One at a time, 10 films that contain lanthanum are examined with LDA in VASP to find a crystal whose ionisation energy comes to 4.48 eV, within 0.10 eV.

Previous calculations have established the band gap of all the candidates, which are summarised in the table below.

| candidate | crystal structure | film | band gap (eV) |
|---|---|---|---|
| RbLaF4(11-20) | R-3m | 6.2 Å | 5.727 |
| La2AlGaO6(11-20) | R-3 | 10.8 Å | 3.329 |
| LaLuN2(110) | P4/mmm | 5.0 Å | 0.146 |
| LaYSc2O6(010) | Cm | 5.1 Å | 2.712 |
| La2YScO6(010) | Cm | 3.7 Å | 3.138 |
| LaCl3(0001) | P6_3/m | 10.8 Å | 3.862 |
| LaYO3(010) | P2_1/m | 7.5 Å | 2.925 |
| LaLuO3(100) | Pnma | 11.8 Å | 3.215 |
| La2O3(0001) | P-3m1 | 5.9 Å | 3.880 |
| La2S3(010) | Pnma | 8.2 Å | 1.551 |

Previous results for films that contain lanthanum reveal that the band gap and the ionisation energy tend to rise together, those with a larger band gap mostly having a higher ionisation energy. This helps to narrow the search.

For La2O3(0001), the first crystal examined, the result is 5.82 eV. The result exceeds the target, and the search turns to a smaller band gap. The choice is LaYSc2O6(010), at 2.712 eV, which yields 4.52 eV. The result identifies this crystal as the one sought, which concludes the search.